Using WC in SIESTA, we calculate the minimum direct gap of 11 crystals of space group Pm one by one until a value of 2.314 eV, within 0.100 eV, is found. All structures used here were relaxed beforehand with PBE. The table below gives the known mean atomic mass for every candidate.

```
candidate,mean atomic mass (u)
LaYSc2O6,41
Si2PbN4,46
ZrSi2N4,29
TaNbV2O10,38
SiGe5N8,36
Si2GeN4,26
Al2BAsN4,24
Al2GaInN4,37
ZrSi5N8,25
AlGaIn2N4,48
MgCd5Te3S3,89
```

Among crystals of space group Pm, a higher mean atomic mass mostly goes with a smaller minimum direct gap, according to earlier results. The search uses this trend.

1. As the first candidate, TaNbV2O10 has a minimum direct gap of 1.682 eV.
2. The value is too low. We therefore turn to Si2GeN4, whose mean atomic mass is lower at 26 u, and obtain 3.626 eV.
3. A straight line through the two most recent results meets the target at a mean atomic mass near 34 u. The nearest remaining candidate, SiGe5N8 with 36 u, gives 2.241 eV.

This matches the target of 2.314 eV, so the search ends with this crystal.